Goal: find the biaxial strain in its plane at which ZrSnSe2S2 (single layer) has a film height of 3.18 Å, within 0.01 Å. We use SevenNet-l3i5 calculations in SevenNet 0.13.0. Values are available at -1.2, 0, +1.2 and +2.4 %. Other settings have no entries.

We start at 0 %. This gives 3.26 Å. This is too high. One run does not show which way to go, so a second run is made at -1.2 %. It gives 3.31 Å. A straight line through the last two runs reaches the target at about +1.9 %. The nearest available setting is +2.4 %. It gives 3.18 Å. This matches the target of 3.18 Å within the tolerance. The search stops after three runs.